### Tuning the in-plane stress of ScGaO3 (P6_3/mmc) through the biaxial strain in the (11-20) plane

My goal was an in-plane stress of -3.04 GPa for ScGaO3 (P6_3/mmc), within 0.60 GPa, by adjusting the biaxial strain in the (11-20) plane. I did the calculations in UPET at the PET-OMat-S level. Any run I do has to be at one of -2.4, -1.2, +1.2 and +2.4 %, as no other settings are possible.

Starting at +1.2 %, I got a value of 3.30 GPa. The last result was too high, and since more stretching needs more tensile stress, -1.2 % was the sensible next setting. That run gave -3.26 GPa. Close enough to the target, so I stopped here. From an interpolation between the runs, I'd put the point of exactly -3.04 GPa at roughly -1.12 %.